To find the pressure for which the volume per atom of MoSi2 (I4/mmm) is 12.7 Å³ (within 0.1 Å³), I ran a series of PET-OMat-S calculations in UPET. Only 0, 4, 8 and 16 GPa can be used as settings.

I started at 0 GPa, which gives 13.6 Å³. The value so far is too high. Since pressure lowers the volume per atom, I moved to 8 GPa, which gave 13.1 Å³. A linear estimate from the last two points gives about 14.4 GPa, so I chose the nearest available setting, 16 GPa. This yields 12.7 Å³. That is close enough to the target of 12.7 Å³, and no further runs were needed.